### Matching a target band gap within a set of crystals that contain nitrogen

We want to find which of 9 crystals that contain nitrogen has a band gap of 3.46 eV, within 0.10 eV. We calculate the band gap for one candidate at a time with r2SCAN in the unnamed plane-wave code. Each candidate comes with a known mean atomic mass, listed in the table below.

```
candidate         mean atomic mass (u)
NbN (rock salt)                     53
AgNO3 (R3c)                         34
TaN (rock salt)                     97
GeC2N4 (Pm)                         22
TaN (Imm2)                          97
Al2InN3 (P1)                        35
Y3AlN4 (Pm)                         44
Cu3N (ReO3 type)                    51
Be3N2 (R3m)                         11
```

Earlier results for crystals that contain nitrogen show that those with a higher mean atomic mass mostly have a smaller band gap. I use this to guide the choice.

We begin the search with GeC2N4. Its band gap comes out as 2.25 eV. Since the last value is too low, the next candidate is Be3N2, with a lower mean atomic mass of 11 u. We obtain 3.42 eV. This matches 3.46 eV within the tolerance, so the search ends here after two runs.